Candidates: 10 crystals of space group I-42m. Target: a longitudinal speed of sound of 3.1 km/s, within 0.1 km/s. Method SevenNet-0, code SevenNet 0.13.0, one candidate per run. Each candidate's mean atomic mass is available in advance, as listed here.

```
candidate,mean atomic mass (u)
Ag2HgGeSe4,100.61
TiZnCu2Se4,69.53
Zn2InAgS4,60.21
Li2CdSnS4,46.66
ZnAg2SiS4,54.68
MgZn2CdO4,41.43
ZnAg2GeS4,60.25
Zr3HfS8,59.05
Zn2GaAgS4,54.57
Mg2GaAgS4,44.31
```

Among crystals of space group I-42m, a higher mean atomic mass mostly goes with a lower longitudinal speed of sound, according to earlier results. The search uses this.

1. For ZnAg2SiS4, the first candidate, the longitudinal speed of sound comes out as 4.1 km/s.
2. The value is above the target, so TiZnCu2Se4 comes next. Its mean atomic mass, 69.53 u, is higher, and its result is 3.9 km/s.
3. This is too high, so the next candidate has a higher mean atomic mass: Ag2HgGeSe4, with 100.61 u. It gives 3.1 km/s.

It matches the target of 3.1 km/s. Search complete after three runs.